The task is to find, among 12 crystals that contain copper, a crystal whose formation energy is -2.034 eV/atom. A deviation of 0.070 eV/atom is allowed. The calculations use LDA in Quantum ESPRESSO 7.5, one crystal after another.

We start from the mean atomic mass, which is known for all candidates:

| candidate | mean atomic mass (u) |
|---|---|
| YCuS2O8 (Amm2) | 28.7 |
| Ni3CuPt2 (P2/m) | 105.0 |
| Cu3PtAs2 (P-4m2) | 89.3 |
| KCuTe (P6_3/mmc) | 76.7 |
| In2CuGeO6 (P-6m2) | 46.2 |
| V7Cu (Im-3m) | 52.5 |
| AlCuPt2 (P4/mmm) | 120.2 |
| GaCo2CuO4 (C2/m) | 39.4 |
| CuRu3 (P-6m2) | 91.7 |
| Cu3Ir (Cu3Au type) | 95.7 |
| CuBSeS (I2_12_12_1) | 46.3 |
| CuAg5Sn6 (P-3m1) | 109.6 |

For crystals that contain copper, earlier results link the two properties: a higher mean atomic mass mostly comes with a higher formation energy. This tells us which candidate to try. First we calculate Cu3Ir. This gives 0.123 eV/atom. We are too high. A crystal with a lower mean atomic mass should help. YCuS2O8 has 28.7 u and gives -2.049 eV/atom. So this is the crystal we wanted. The search took two runs.